**Sb2TeSeS (R3m): setting the band gap by biaxial strain in the (0001) plane**

At what biaxial strain in the (0001) plane does the band gap of Sb2TeSeS (R3m) reach 0.483 eV, within 0.010 eV? Calculations with PBE+D3 in SIESTA 5.4.2 answer this. The choice of settings is fixed. Calculations can be done at -0.75, 0, +0.75 and +1.5 %, and at no other values.

We start at -0.75 %. The result is 0.538 eV. At the end of the range, the first run gave a value that is too high. That leaves settings on one side only. Next is 0 %, which gives 0.483 eV. The result matches 0.483 eV within the tolerance. We stop here.